The aim of this part is to find the pressure at which the change in volume per atom of TiSO5 (Pnma) reaches -6.535 %, to within 0.300 %, using MACE-MPA-0+D3(BJ) calculations in MACE. Only the settings 1.5, 3, 4.5 and 6 GPa were available for the runs.

I started with a run at 3 GPa, which gives -3.275 %. As the value so far is too high and one run gives no direction, a second calculation at 6 GPa was carried out, with the result -6.666 %.

This is close enough to the target of -6.535 %, so the search ended after two runs. By interpolating between the runs, exactly -6.535 % would correspond to a setting of about 5.88 GPa.